The goal is a minimum direct gap of 2.05 eV for ZnS (P3m1), within 0.01 eV. The setting varied is the strain along [0001] under uniaxial stress. Calculations use PBEsol in VASP 6.6.1. Runs are possible only at the following settings: -3.6, -2.4, -1.2 and 0 %.

The search starts at 0 %. The result is 2.10 eV.

An extreme setting was used first. Its result is too high. This leaves the settings on one side only. The workflow selects −2.4 % from them and obtains 2.05 eV. This value lies within the tolerance. The search is complete after two runs.